Out of 11 crystals that contain tantalum, I want one whose formation energy comes to −0.8499 eV/atom within 0.0300 eV/atom. The calculations use PET-OMat-S in UPET, and I do them for one candidate at a time.

The candidates and their mean nearest-neighbour distances, taken from earlier calculations, are listed below.

| candidate | mean nearest-neighbour distance (Å) |
|---|---|
| Ca2LaTaN4 (I-4m2) | 2.27 |
| TaNbW5Mo (R3m) | 2.75 |
| TaW4Si7Ge3 (Cm) | 2.64 |
| Zr3Ta3In4 (Amm2) | 2.83 |
| Ta3MoSi4 (Pm) | 2.53 |
| Ta2WN3 (P-6m2) | 2.21 |
| TaV2 (cubic Laves) | 2.67 |
| Ta3NbC4 (Pmm2) | 2.27 |
| HfTiTa2Si4 (Pmmm) | 2.61 |
| HfTaNbC3 (P3m1) | 2.26 |
| TaCrN2 (Cm) | 2.08 |

Among crystals that contain tantalum, a larger mean nearest-neighbour distance has mostly gone with a higher formation energy in earlier results, so I chose the next candidate on that basis.

I began with TaV2. Its formation energy comes out as −0.1238 eV/atom. Above the target, so next comes Ta2WN3, whose mean nearest-neighbour distance is smaller at 2.21 Å. It gives −0.8615 eV/atom. This is the crystal I was looking for, so the search ends here.